### Candidates among crystals of two elements for a wanted longitudinal speed of sound

The question was which of these 15 crystals of two elements has a longitudinal speed of sound of 5.704 km/s, give or take 0.200 km/s. I ran the candidates one by one with MACE-MPA-0 in MACE 0.3.16. The table lists the mean atomic mass of each candidate. These values were known beforehand.

```
candidate    structure  mean atomic mass (u)
Al3Cu             Cmmm                    36
LuS          rock salt                   104
BN         zinc blende                    12
AgRu3             Cmmm                   103
Si3Sn5           P-43m                    85
CuBr       zinc blende                    72
Si3Sb4           Fd-3m                    82
NbP2            I4/mmm                    52
AlAs         rock salt                    51
CoCu5            P-3m1                    63
Ga4C              R-3m                    58
Cu5W              R-3c                    84
V2O3              R-3c                    30
Nb3W            P4/mmm                   116
PtIr3       Cu3Au type                   193
```

For crystals of two elements, earlier results show a clear trend. A higher mean atomic mass usually means a lower longitudinal speed of sound. So I picked candidates with that in mind.

PtIr3 came first, with a result of 5.255 km/s. That is too low, so I picked a crystal with a lower mean atomic mass: Nb3W, at 116 u. It gave 4.741 km/s. That didn't follow the rule. The result for Nb3W moved away from the target, so more than mean atomic mass matters here. I kept going. A lower mean atomic mass should raise the result, so we calculate AgRu3, with 103 u, and find 5.683 km/s. That matches 5.704 km/s within the tolerance. This is the one. It took three runs.